# Target band gap for CdF2 (fluorite) and the biaxial strain in the (111) plane that gets there

For CdF2 (fluorite), at which biaxial strain in the (111) plane does the band gap come to 3.46 eV within 0.01 eV? This is settled by r2SCAN calculations in Quantum ESPRESSO. These runs used structures relaxed previously with PBE. Runs can only be done at -2, -1, 0, +1 and +2 %. Nothing in between is available.

We begin at −2 %, which gives 3.48 eV.

As the opening run used the end-most setting and the result was too high, the search can only go one way from here. −1 % gave 3.46 eV.

That is near enough to 3.46 eV. Search finished after two runs.